## Finding the share of Al replaced by Ga that gives a target lattice parameter a for Al3InO6 (R3)

Calculations with PBEsol in VASP were used to find the share of Al replaced by Ga at which the lattice parameter a of Al3InO6 (R3) is 5.038 Å, within 0.009 Å. The setting can only take the values 0, 33.3, 66.7 and 100 %.

I began at 100 % and got 5.136 Å. Too high at the extreme setting means the remaining settings are all on one side. The next run uses 33.3 % and returns 5.035 Å. The target was 5.038 Å, and this result is within the tolerance, which ends the search. Interpolated between the runs, 5.038 Å exactly corresponds to about 35.3 %.